### A crystal with a wanted substitution energy among germanium-doped crystals that contain sulfur

Using MACE and MACE-MPA-0+D3(BJ), the substitution energy of 12 germanium-doped crystals that contain sulfur is calculated candidate by candidate until one reaches 0.192 eV within 0.040 eV. Before starting, we collect the change in volume per atom of each candidate from earlier calculations in a table.

| candidate | crystal structure | defect | change in volume (%) |
|---|---|---|---|
| LiZnPS4 | I-4 | Ge-doped, cell of 35 atoms | 1.94 |
| Sn2SeS3 | P3m1 | Ge-doped, cell of 24 atoms | −1.02 |
| Ga3InSe3S | P3m1 | Ge-doped, cell of 32 atoms | −0.64 |
| Sb2S3 | C2/m | Ge-doped, cell of 30 atoms | −2.67 |
| CuSbS2 | Pnma | Ge-doped, cell of 32 atoms | 0.64 |
| GaIn3Se3S | P3m1 | Ge-doped, +3% biaxial strain in the (0001) plane, cell of 32 atoms | −0.53 |
| FeAg2SnS4 | Fmm2 | Ge-doped, cell of 32 atoms | −1.63 |
| Bi2Sb2Te5S | Cm | Ge-doped, cell of 30 atoms | −0.62 |
| Al4TeSeS2 | P3m1 | Ge-doped, cell of 32 atoms | 0.05 |
| Sb2TeSeS | P2/m | Ge-doped, cell of 40 atoms | −0.95 |
| GaInSeS | P3m1 | Ge-doped, cell of 32 atoms | −0.30 |
| Al4Te2SeS | P3m1 | Ge-doped, cell of 32 atoms | 0.49 |

Earlier results for germanium-doped crystals that contain sulfur show that those with a larger change in volume per atom mostly have a higher substitution energy. This guides the choice of the next candidate.

1. To start, we take Ge-doped Sn2SeS3, which gives 0.781 eV.
2. Too high, then. Next is Ge-doped Sb2S3, whose change in volume per atom of −2.67 % is smaller, and it yields 0.166 eV.

With this crystal the search ends after two runs.